The task is to identify, among 14 crystals of two elements, a crystal whose mean nearest-neighbour distance equals 2.555 Å within 0.040 Å. Calculations are performed with r2SCAN in the unnamed code for one candidate at a time. Already available for every candidate is the mean atomic mass, listed in the following table.

```
candidate         mean atomic mass (u)
SrPd5 (P6/mmm)                  103.29
Al2Ru (Fddd)                     51.68
Ge2C3 (R-3m)                     36.26
SiO2 (C222_1)                    20.03
IrMo3 (P-6m2)                   120.02
V3Pd (Pm-3n)                     64.81
TaV (P-3m1)                     115.95
RuW (Fd-3m)                     142.45
FeP2 (Pnnm)                      39.26
CdTe (NiAs type)                120.00
Ta2B (CdI2 type)                124.24
PbSe2 (I4/mcm)                  121.71
HfRu (CsCl type)                139.78
SiC2 (P3m1)                      17.37
```

The choice of candidate follows a trend seen in earlier results for crystals of two elements: where the mean atomic mass is higher, the mean nearest-neighbour distance is mostly larger as well. We begin with RuW, and the calculation gives 2.755 Å. The result is above the target, so we continue with PbSe2, a candidate with a lower mean atomic mass (121.71 u), and obtain 2.653 Å. From the last two results on a straight line, the target lies at about 101.78 u in mean atomic mass. The run on SrPd5 (103.29 u) gives 2.766 Å. The result for SrPd5 moved away from the target, contrary to the rule of thumb, so the mean atomic mass is evidently not the only factor. The search continues nonetheless. To bring the value down toward the target, a crystal with a lower mean atomic mass is chosen next: Al2Ru, at 51.68 u, which gives 2.570 Å. This crystal thus meets the target within the tolerance, which concludes the search after four runs.